Screening crystals with the rock-salt structure for minimum direct gap

Among 12 crystals with the rock-salt structure, one with a minimum direct gap of 2.812 eV within 0.100 eV is sought. Candidates are calculated one after another using optB88-vdW in SIESTA. The candidates and their previously known mean atomic mass are as follows.

| candidate | mean atomic mass (u) |
|---|---|
| BN | 12 |
| KI | 83 |
| BaTe | 132 |
| PbTe | 167 |
| KCl | 37 |
| NaBr | 51 |
| CaO | 28 |
| ZnO | 41 |
| CaSe | 60 |
| SrO | 52 |
| SrTe | 108 |
| MgO | 20 |

In earlier work on crystals with the rock-salt structure, crystals with a higher mean atomic mass were mostly found to have a smaller minimum direct gap. The search uses this tendency to select candidates.

For the first candidate, MgO, the calculation gives 4.509 eV.

The value lies above the target. The search therefore moves to KI, with a higher mean atomic mass of 83 u, and obtains 4.127 eV.

Since the result is too high, BaTe is chosen next for its higher mean atomic mass (132 u). Its calculation yields 2.485 eV.

Following a straight line through the two most recent results leads to a mean atomic mass near 122 u. The next candidate is therefore SrTe, at 108 u, giving 2.831 eV.

With its result inside the tolerance, this crystal is the one sought, and no further candidates are examined.